Finding a crystal with a chosen c-axis phonon-limited resistivity at 300 K among crystals of space group I4/mmm that contain aluminium

The aim is to find which of 12 crystals of space group I4/mmm that contain aluminium has a c-axis phonon-limited resistivity at 300 K of 25 μΩ cm, to within 2 μΩ cm. The c-axis phonon-limited resistivity at 300 K is calculated with PBEsol in the unnamed plane-wave code, one candidate at a time. The following table lists the Drude plasma energy of the candidates, drawn from calculations carried out earlier.

```
candidate  Drude plasma energy (eV)
HfAl2                         5.262
Al3Cu                        10.437
Al4Cu                         9.280
Al3Os2                        4.418
TiAl3                         4.245
TiTaAl2                       4.983
BaAl4                         3.866
Al4Ag                         9.099
LaAl4                         5.135
Al3Ag                        10.147
HfAl3                         4.828
V2Al                          4.029
```

In earlier results for crystals of space group I4/mmm that contain aluminium, a lower c-axis phonon-limited resistivity at 300 K was mostly found where the Drude plasma energy was higher. This relation, limited to crystals of space group I4/mmm that contain aluminium, is used to select candidates.

The first candidate is Al4Ag, with a c-axis phonon-limited resistivity at 300 K of 8 μΩ cm. The result is below the target, which points to a crystal with a lower Drude plasma energy. HfAl2, whose Drude plasma energy is 5.262 eV, gives 25 μΩ cm. This is the crystal sought, as its value is close enough to 25 μΩ cm.